## Screening crystals that contain magnesium for a chosen volume per atom

Of 12 crystals that contain magnesium, one was sought with a volume per atom of 36.15 Å³, within 1.00 Å³. The volume per atom was calculated candidate by candidate, using BLYP in VASP 6.6.1. The mean atomic mass of each candidate was already known:

| candidate | mean atomic mass (u) |
|---|---|
| MgO2 (Pa-3) | 19 |
| Ca2MgN2 (C2/m) | 26 |
| MgS (zinc blende) | 28 |
| MgB2 (P6/mmm) | 15 |
| Mg3Sb2 (P-3m1) | 63 |
| MgS (wurtzite) | 28 |
| MgC2 (P4_2/mnm) | 16 |
| CsMg3 (Pmm2) | 51 |
| MgTe2 (P4/mmm) | 93 |
| MgSi (P4/mmm) | 26 |
| MgS (rock salt) | 28 |
| MgTe (wurtzite) | 76 |

Previous results for crystals that contain magnesium had shown that the volume per atom was mostly larger where the mean atomic mass was higher. This was used to pick candidates. Run 1 was on Ca2MgN2. The volume per atom came to 20.37 Å³. Since the value was too low, the next candidate needed a higher mean atomic mass. Mg3Sb2, at 63 u, was run and gave 27.94 Å³. Below target, so the search went to MgTe, whose mean atomic mass of 76 u is higher. Result: 35.84 Å³. That matched the target of 36.15 Å³ within the tolerance, and the search among crystals stopped here.